Using CHGNet 0.3.0 in the chgnet package, the pressure is varied until the lattice parameter a of HfVSiC (R3m) lies within 0.01 Å of 3.09 Å. Runs are possible at 0, 5, 10 and 20 GPa only, so the answer has to be one of these settings.

With the setting at 0 GPa, the first result is 3.12 Å. The value so far is too high. Since pressure usually shortens the lattice parameters, the next setting is 10 GPa, which gives 3.06 Å.

A straight line through the last two runs reaches the target at about 5.0 GPa. The nearest available setting is 5 GPa, which gives 3.09 Å. That result lies close enough to 3.09 Å, so no further run is needed.